For ZrHf3O8 (P-42m), the share of Hf replaced by Ti is varied until the calculated density equals 7.18 g/cm³ within 0.30 g/cm³. All runs use r2SCAN in VASP. Calculations are available only at the settings 0, 33.3, 66.7 and 100 %.

The first run, at 66.7 %, gives 6.54 g/cm³.

Since the result is too low and its dependence on the setting is not yet known, a second calculation is made at 33.3 %, giving 8.06 g/cm³. No setting satisfies the tolerance in this case. The results for 33.3 % and 66.7 %, which are neighbours among the available settings, bracket the target of 7.18 g/cm³ without either coming close enough. The best of them is 66.7 %, with 6.54 g/cm³. On a straight line between the two results, the target corresponds to about 53 %.